## Finding the share of Sc replaced by Al that gives Sc3BiO6 (R3) the formation energy we want

We now use MACE and MACE-MPA-0 to find out at what share of Sc replaced by Al the formation energy of Sc3BiO6 (R3) comes to −3.0548 eV/atom, allowing a tolerance of 0.0200 eV/atom. You cannot pick any setting you like, though. A run can be carried out at 0, 33.3, 66.7 and 100 % only.

The first run, at 33.3 %, gives −2.9150 eV/atom. Since the result is too high and one point tells us nothing about the direction, we add a run at 66.7 %. This gives −2.7745 eV/atom. The last two runs define a straight line, which crosses the target near 0 %. The closest setting on offer is 0 %. It gives −3.0601 eV/atom. That is close enough to the target of −3.0548 eV/atom, and we can stop.